Matching a target density within crystals of space group R3m that contain sulfur

The study searches 9 crystals of space group R3m that contain sulfur for one with a density of 3.963 g/cm³, within 0.200 g/cm³. We compute the density for one candidate after another, using PET-OMat-S+D3(BJ) in UPET 0.3.1.

The table lists the mean atomic mass of each candidate, which is already known.

\begin{tabular}{lr}
\hline
candidate & mean atomic mass (u) \\
\hline
WTeS & 114 \\
Cd5TeSe2S2 & 91 \\
K4PbCS & 58 \\
Zn5TeSe2S2 & 68 \\
Hg5TeSe2S2 & 135 \\
In4Se3S & 91 \\
Y4CdAs4S & 80 \\
NaNbS3 & 42 \\
MgCdSeS & 62 \\
\hline
\end{tabular}

Among crystals of space group R3m that contain sulfur, a higher mean atomic mass mostly goes with a higher density, according to earlier results. The search uses this to pick the next candidate.

Zn5TeSe2S2 comes first and gives 5.011 g/cm³. The result exceeds the target. We therefore pick K4PbCS, whose mean atomic mass is lower at 58 u, and obtain 2.770 g/cm³. A linear estimate from the last two results suggests a mean atomic mass of about 63 u. Among those left, MgCdSeS is closest with 62 u. Its result is 4.041 g/cm³. This crystal meets 3.963 g/cm³, and the search concludes.